### MgO (rock salt) and strain along [111] under uniaxial stress: a step-by-step search for a wanted volume per atom

The task is to find the strain along [111] under uniaxial stress at which MgO (rock salt) has a volume per atom of 9.44 Å³, give or take 0.01 Å³. We use PBEsol in Quantum ESPRESSO 7.5 and try one setting after another. Only 0, +0.5, +1 and +1.5 % are available as settings for the runs, and any answer must be chosen from among them.

Our first calculation, at +0.5 %, yields 9.40 Å³. Since the result so far is too low and since stretching a crystal usually gives it more volume, the sensible next step is +1 %. Running it gives 9.44 Å³. This is close enough to 9.44 Å³ to count as a match, so no further runs are needed. In total we made two runs.